Screening crystals of space group Pmm2 for a given maximum zone-centre phonon frequency without LO shift

To find which of 9 crystals of space group Pmm2 has a maximum zone-centre phonon frequency without LO shift within 20.00 cm⁻¹ of 172.13 cm⁻¹, I calculated the candidates in turn with PET-OMat-S, using UPET.

The mean atomic mass is already known for every candidate, and I list it below.

| candidate | mean atomic mass (u) |
|---|---|
| Zr2HfVO8 | 45.0 |
| ZrNbSiGe | 71.2 |
| Ta3Mn3Sb2 | 118.9 |
| TaSiSnC | 84.9 |
| TaCrN2 | 65.2 |
| Y2Zn4CoPb4 | 120.6 |
| TaNb5N6 | 60.8 |
| Cu2AgSn | 88.4 |
| Ni3Pd2PtRu2 | 98.3 |

Among crystals of space group Pmm2, a higher mean atomic mass has mostly gone with a lower maximum zone-centre phonon frequency without LO shift in earlier results. I let that steer which candidate to try.

The first crystal I calculated was ZrNbSiGe, which gave 339.37 cm⁻¹. That was too high. I tried Cu2AgSn next, with a mean atomic mass of 88.4 u, which is higher, and found 184.54 cm⁻¹. So this is the crystal I was looking for, and I stopped after two runs.